Using VASP with PBE, we calculate the minimum direct gap of 9 crystals that contain aluminium one by one until one comes to 2.6 eV, within 0.2 eV. Earlier calculations give the volume per atom of each candidate:

| candidate | volume per atom (Å³) |
|---|---|
| Al2GaAs2P (Cm) | 22.647 |
| Al4SbP3 (R3m) | 22.964 |
| AlN (rock salt) | 8.422 |
| MgAlInO4 (Imma) | 11.493 |
| La3AlO6 (Amm2) | 14.925 |
| YAlIn2N4 (I-42m) | 14.978 |
| Al3GaP2N2 (Pm) | 15.207 |
| ZrAl2PbO6 (R32) | 10.772 |
| AlB5N6 (R3) | 6.683 |

In earlier results for crystals that contain aluminium, the volume per atom and the minimum direct gap mostly moved in opposite directions, with a larger volume per atom matching a smaller minimum direct gap. This informs which candidate comes next.

The calculation for AlB5N6, the first candidate, yields a minimum direct gap of 5.6 eV.

This is too high, so the next candidate has a larger volume per atom: Al3GaP2N2, with 15.207 Å³. It gives 0.8 eV.

From the last two results, a linear estimate points to a volume per atom of roughly 12.011 Å³. Among those left, MgAlInO4 is closest with 11.493 Å³. It returns 2.6 eV.

This crystal falls within the tolerance and is therefore the match. The search took three runs.